At which biaxial strain in the (0001) plane does the strain normal to the plane of TiTaNb2N4 (P3m1) reach -0.73 %, within 0.10 %? This is determined by calculations with r2SCAN+D3(BJ) in the unnamed code. No settings other than -3, -1.5, +1.5 and +3 % were considered in the calculations.

At -1.5 %, the first run yields 0.72 %.
The next run used +3 %, which gave -1.37 %. This setting was chosen on the side indicated by physics, since a crystal that is stretched in a plane usually gets thinner across it and the preceding value was too high.
The last two runs, joined by a straight line, place the target at about +1.6 %. At +1.5 %, the nearest setting available, -0.70 % is obtained.
This value lies within the tolerance, so the search was concluded after three runs.